Among 14 films with (100) faces, one is sought whose ionisation energy equals 6.05 eV within 0.05 eV. The candidates are calculated one after the other with PBEsol in VASP. The mean nearest-neighbour distance of each candidate is known from earlier calculations and is listed below.

```
candidate       crystal structure                    film  mean nearest-neighbour distance (Å)
Al2GaAs2P(100)               Imm2                   7.9 Å                                 2.39
CuAgS(100)                   Cmcm                   3.9 Å                                 2.22
CdO(100)                 P4_2/mnm                  12.2 Å                                 2.13
KCuS2(100)                   Cmcm                  13.5 Å                                 2.41
YSc2InN4(100)              I4/mmm                   4.6 Å                                 2.18
ZrTiO4(100)                  C2/m                  10.1 Å                                 1.96
AlGa2N3(100)               Cmc2_1                   4.7 Å                                 1.85
Hf3Sn2O10(100)                  –  9 Å, Sn at the surface                                 2.07
GaIn2P3(100)                 Imm2                   6.1 Å                                 2.41
Ga3AsP2(100)               Cmc2_1                  17.5 Å                                 2.35
ZrO2(100)                P4_2/nmc                   5.4 Å                                 2.07
NbAlO4(100)                  C2/m                  17.4 Å                                 1.86
ScAlAsP(100)               Pmn2_1                   6.1 Å                                 2.41
GaAlN2(100)                Pmn2_1                   6.3 Å                                 1.84
```

Among films with (100) faces, the ionisation energy has in earlier results mostly fallen as the mean nearest-neighbour distance rises, and the search is guided accordingly.

1. Starting with Ga3AsP2(100), the calculated ionisation energy is 5.11 eV.
2. As the value falls short of the target, the next candidate should have a smaller mean nearest-neighbour distance. This is CdO(100), at 2.13 Å, which gives 5.67 eV.
3. The last two results, joined by a straight line, point to a mean nearest-neighbour distance of about 1.98 Å. The nearest candidate left is ZrTiO4(100) (1.96 Å), which gives 6.03 eV.

This lies within the tolerance, and the crystal is accordingly the one sought.